The question was at which biaxial strain in the (0001) plane the volume per atom of TaWS4 (P-6m2) came to 17.77 Å³, within 0.06 Å³. This was answered by PBE+D3(BJ) calculations in GPAW. The runs were limited to -2, -1, 0, +1 and +2 %. No other settings were possible.

Started at 0 %. Result: 18.08 Å³.

The value so far was too high. Since stretching a crystal usually gives it more volume, the next run used -2 %, on the side this pointed to, and gave 17.45 Å³.

Fitting a straight line to the last two runs gave about -1.0 %. The closest setting on hand, -1 %, was run next and gave 17.76 Å³.

The search ended here, since the result was inside the tolerance. Total: three runs.

Each run described above is listed here in the order it was done.

| strain (%) | volume per atom (Å³) |
|---|---|
| 0 | 18.08 |
| -2 | 17.45 |
| -1 | 17.76 |